**Screening crystals of space group R-3m that contain palladium for a target elastic constant C33**

We look among 11 crystals of space group R-3m that contain palladium for one with an elastic constant C33 of 331.5 GPa, within 10.0 GPa. The candidates are calculated one after the other with SevenNet-0, using SevenNet 0.13.0. Each candidate's formation energy, known from earlier work of this kind, is given in the table that follows.

```
candidate,formation energy (eV/atom)
LiY3Zn2Pd2,-0.423
AlPd,-0.780
Pd3GePb2,-0.271
Fe2Co3Pd3,0.018
CoPdRu2Si8,-0.397
In2Pd3Ge,-0.457
CoNi3Pd4,0.080
Pd3GeSn2,-0.363
Co3NiPd4,0.090
NaPd4Sb2,-0.460
FePd,-0.065
```

Among crystals of space group R-3m that contain palladium, a higher formation energy has mostly gone together with a higher elastic constant C33 in earlier results, and this is used to choose among the candidates.

For the first candidate, Pd3GeSn2, the elastic constant C33 comes out at 157.6 GPa. As the result lies below the target, the next choice is Fe2Co3Pd3, with a higher formation energy of 0.018 eV/atom. It gives 286.5 GPa. That is too low, so the next candidate is a crystal with a higher formation energy: Co3NiPd4, whose formation energy is 0.090 eV/atom. It gives 337.2 GPa. The result fits the target, so this is the crystal in question. In all, three runs were made.